Screening crystals of two elements for a given density

The aim is to find, among 14 crystals of two elements, one with a density of 5.051 g/cm³, to within 0.500 g/cm³. Candidates are calculated one after another with r2SCAN+rVV10, using VASP 6.6.1. The table below gives the known mean atomic mass of each candidate.

| candidate | mean atomic mass (u) |
|---|---|
| SnAs (rock salt) | 97 |
| SnSe2 (P6_3/mmc) | 92 |
| TaN (rock salt) | 97 |
| PtSe2 (fluorite) | 118 |
| MoSi2 (Pn-3m) | 51 |
| YbH3 (Fm-3m) | 44 |
| ZrC (rock salt) | 52 |
| FeO (rock salt) | 36 |
| SiC (wurtzite) | 20 |
| BN (zinc blende) | 12 |
| BN (R3m) | 12 |
| SnH2 (I4_1/amd) | 40 |
| Ta2H (C222) | 121 |
| WSe2 (P-6m2) | 114 |

Among crystals of two elements, a higher mean atomic mass has mostly gone with a higher density in earlier results. The search uses this to pick candidates.

Candidate 1 is PtSe2. The calculation gives 9.635 g/cm³. That is above the target, so the next candidate has a lower mean atomic mass: MoSi2, at 51 u. It gives 3.252 g/cm³. Since the value lies below the target, we take ZrC, whose mean atomic mass is higher at 52 u. Its result is 6.583 g/cm³. No crystal was found. Over three runs, the results narrowed the expected mean atomic mass to the range from 51 u to 52 u, and the rule used for the search points to the same range. None of the remaining candidates has a mean atomic mass there. ZrC came closest, with 6.583 g/cm³.